PBE+U calculations in VASP 6.6.1, one candidate at a time, seek a formation energy of -0.46 eV/atom (within 0.08 eV/atom) among 12 crystals that contain lead.

The table lists the volume per atom of each candidate, as obtained in earlier calculations.

| candidate | structure | volume per atom (Å³) |
|---|---|---|
| NbVPbO6 | R3 | 13.8 |
| GdPbBi | I4_1/amd | 30.2 |
| EuDyNi2Pb | P4_2/mnm | 21.7 |
| Gd2Ag2Pb | P4/mbm | 25.6 |
| CrGaPb2O5 | Ima2 | 14.2 |
| NiPbO3 | R3c | 12.3 |
| V2ZnPb2O8 | Cmce | 15.8 |
| Mn4Cr3PbO12 | Im-3 | 10.8 |
| Eu2In6RhPb2 | P4/mmm | 26.7 |
| Gd3Ni6Pb2 | Im-3m | 18.2 |
| Ba4EuGa5Pb | Amm2 | 30.9 |
| V4PbO8 | C2/m | 14.6 |

The choice is guided by earlier results for crystals that contain lead: where the volume per atom is larger, the formation energy is mostly higher as well. First candidate: V2ZnPb2O8, giving -2.00 eV/atom. This is too low, so a crystal with a larger volume per atom comes next: GdPbBi, with 30.2 Å³. It gives -0.46 eV/atom. This crystal meets the target -0.46 eV/atom within the tolerance and ends the search after two runs.